## Step by step: reaching a chosen density in MgZnF4 (P-42_1m) by changing the share of F replaced by H

Our question is simple to state: what share of F replaced by H brings the density of MgZnF4 (P-42_1m) to 2.80 g/cm³, to within 0.06 g/cm³? Calculations with PET-MAD-S 1.6 in UPET will tell us. Runs are available at 0, 12.5, 62.5, 75 and 100 % and at no other settings.

Starting at 75 %, the calculation returns 3.13 g/cm³. That is too high. With one run we cannot yet tell which way to go, so we try 100 % next and get 2.83 g/cm³. We are now close enough to the target of 2.80 g/cm³, and the search is complete after two runs.